# Screening of crystals of three elements for a target isotopically pure lattice thermal conductivity at 300 K

The question addressed is which of 9 crystals of three elements has an isotopically pure lattice thermal conductivity at 300 K of 19 W/(m K), within 1 W/(m K). The isotopically pure lattice thermal conductivity at 300 K is calculated one candidate at a time with PBEsol in Quantum ESPRESSO.

The following table lists the transverse speed of sound of the candidates, taken from earlier calculations.

```
candidate     structure  transverse speed of sound (km/s)
SrClF            P4/nmm                               2.6
Sc2InN3            Immm                               4.6
Sr2IN              R-3m                               2.4
LiMgAs     half-Heusler                               3.5
AgBO2             I-42d                               3.5
Al3AsP2           I-4m2                               3.9
MgAl2C2           P-3m1                               5.6
Mg3ZnO4          P4/mmm                               5.0
AlBN2              P3m1                               6.6
```

Earlier results for crystals of three elements show that those with a higher transverse speed of sound mostly have a higher isotopically pure lattice thermal conductivity at 300 K. This trend is used to guide the choice of candidates. A first calculation was made for Sc2InN3, giving 13 W/(m K). Since the result was too low, MgAl2C2 was chosen next for its higher transverse speed of sound of 5.6 km/s. A value of 19 W/(m K) was obtained. This is the crystal that was looked for, and no further candidates are examined. In total, two runs were required.